The question is at which thickness of a film with (11-20) faces the mean nearest-neighbour distance of MgZn3Te2S2 (P3m1) comes to 2.4391 Å, within 0.0006 Å. It was answered by calculations with PBE using VASP. Runs are restricted to the settings 4.2, 6.3, 8.3 and 10.4 Å.

The search was begun at 4.2 Å, where 2.4072 Å was obtained.

With the first run placed at the end of the range and its value found to be too low, the settings on one side were excluded. The calculation at 6.3 Å followed and gave 2.4389 Å.

The value agrees with the target of 2.4391 Å within the tolerance, and the search was therefore stopped after two runs.